Among 15 crystals that contain phosphorus, we seek one whose band gap equals 1.347 eV within 0.070 eV. The band gap is computed with PBE+D4 in CP2K, for a single candidate per run.

Before the search, the mean atomic mass of each candidate is available. The values are these:

| candidate | structure | mean atomic mass (u) |
|---|---|---|
| Al3GaP4 | P-43m | 34.3 |
| KZnP | P6_3/mmc | 45.2 |
| B3PN2 | Amm2 | 15.2 |
| Al3AsP2 | I-4m2 | 36.3 |
| CaCd2P2 | P-3m1 | 65.4 |
| Ga2SbP | P-4m2 | 73.0 |
| Ga3SbAsP | Cm | 72.8 |
| GaP | NiAs type | 50.3 |
| InP | rock salt | 72.9 |
| AlGa3P4 | P-43m | 45.0 |
| AgP2 | P2_1/c | 56.6 |
| Al3GaAs3P | Amm2 | 50.8 |
| NaAg2PS4 | P-42c | 49.7 |
| Li3PS4 | I-42m | 22.5 |
| GaBPN | P-6m2 | 31.4 |

To guide the choice, we rely on a trend seen in earlier results for crystals that contain phosphorus: where the mean atomic mass is higher, the band gap is mostly smaller.

The first candidate is Ga3SbAsP. Its band gap comes out as 0.318 eV. The result is below the target. We therefore choose a candidate with a lower mean atomic mass, namely NaAg2PS4 (49.7 u), and obtain 1.324 eV. This value matches the target of 1.347 eV, so the crystal is the one sought, and we stop here.